At which share of Se replaced by S does the mean nearest-neighbour distance of SnSe (rock salt) come to 2.944 Å, to within 0.005 Å? Calculations with PBEsol in GPAW 26.7.0 are used to find out. Calculations are available only at the following settings: 0, 25, 50, 75 and 100 %.

Run 1 at 50 % gives 2.917 Å.

The result falls short of the target. A second run at 0 %, needed to establish the direction, yields 2.965 Å.

A straight line through the last two points meets the target at about 22 %, so the next run is at 25 %, the nearest available setting. It gives 2.942 Å.

This meets the target of 2.944 Å within the tolerance, and the search stops here.